## Screening crystals that contain nickel by density

The aim is to identify, among 14 crystals that contain nickel, a crystal with a density of 12.9 g/cm³ within 0.3 g/cm³, calculating the density of one candidate after another with r2SCAN in the unnamed code. What is known beforehand is the mean atomic mass of each candidate, as given below.

```
candidate           mean atomic mass (u)
CoNi3 (Cu3Au type)                  58.8
CoNi2B3 (Cmcm)                      34.8
AlNi (R-3m)                         42.8
Co3NiRuSi10 (Cm)                    41.2
Ni2Pt2SiGe (P4mm)                  101.4
NiPtRh2Pb8 (P422)                  176.4
Cd4Ni (I4/mmm)                     101.7
Al2NiW (Heusler)                    74.1
HfCoNiSi2 (C2/m)                    70.5
CoNiSiGe (Pmc2_1)                   54.6
Al4CoNi2Ir (Pmmm)                   59.6
Ni3C (P6_322)                       47.0
Al4Ni3Cu (Cmmm)                     43.4
NiIrSi2 (Pmc2_1)                    76.8
```

For crystals that contain nickel, earlier calculations indicate that where the mean atomic mass is higher, the density is mostly higher as well. This trend steers the search.

The search opens with Al4CoNi2Ir, for which the result is 8.2 g/cm³. Since the result lies below the target, the next candidate should have a higher mean atomic mass. The crystal Cd4Ni, with 101.7 u, gives 7.7 g/cm³. With Cd4Ni the value went the wrong way, despite what the mean atomic mass suggested, so more than the mean atomic mass is at work here. Further candidates follow. To bring the result up, a crystal with a higher mean atomic mass is needed, and NiPtRh2Pb8, with a mean atomic mass of 176.4 u, gives 13.1 g/cm³. The result lies within the allowed deviation from the target, and this crystal ends the search.